For GaInP2 (R3m), we look for the pressure that gives a volume per atom of 22.80 Å³ (within 0.07 Å³). Calculations with GFN1-xTB in tblite will tell us. Runs are possible at 0, 1.5, 3 and 4.5 GPa, and at no other setting.

First try: 1.5 GPa. This gives 23.63 Å³. Physics tells us that pressure lowers the volume per atom. The value is too high, so we step to 4.5 GPa. The result is 22.82 Å³. This is within the tolerance, and the search ends. In total we made two runs.